At what biaxial strain in the (001) plane does the strain normal to the plane of ScInN2 (P-4m2) come to 1.33 %, within 0.10 %? Calculations with rSCAN in VASP 6.6.1 provide the answer. Only a fixed set of settings could be run, namely -1, -0.5, +0.5 and +1 %.

I began at −0.5 %, which gave 0.68 %. It is known that a crystal that is stretched in a plane usually gets thinner across it. Because the current value was too low, this pointed to −1 % as the next setting, and the run there gave 1.37 %. With this value inside the tolerance, I ended the search, having made two runs.